# Selecting among crystals that contain indium by maximum zone-centre phonon frequency without LO shift

Which of 11 crystals that contain indium has a maximum zone-centre phonon frequency without LO shift of 226 cm⁻¹, within 20 cm⁻¹? The maximum zone-centre phonon frequency without LO shift is calculated for one candidate at a time with WC in SIESTA. For each candidate, the volume per atom is already known from previous calculations. The table below shows these values.

| candidate | structure | volume per atom (Å³) |
|---|---|---|
| GaIn3Sb4 | Pmm2 | 33.6 |
| GaInCu2O4 | P-3m1 | 12.5 |
| YIn2N3 | P-3m1 | 13.3 |
| CaIn2C2 | P2/m | 17.9 |
| In2AgAsSe2 | I-4m2 | 28.3 |
| InCuNF | P3m1 | 15.3 |
| GaInAsP | Pmm2 | 24.5 |
| BaInBi | P6_3/mmc | 36.7 |
| GaInSb2 | R3m | 32.0 |
| MgIn2S4 | spinel | 22.7 |
| LiInSnSb2 | P-4m2 | 32.8 |

Among crystals that contain indium, a larger volume per atom has in earlier results mostly gone together with a lower maximum zone-centre phonon frequency without LO shift. The search draws on this tendency.

Starting with GaInAsP, we obtain 321 cm⁻¹.

The next candidate, In2AgAsSe2, has a larger volume per atom of 28.3 Å³, since the last result was too high. It gives 222 cm⁻¹.

With this result the target is met within the tolerance. This crystal is the answer, and the search took two runs.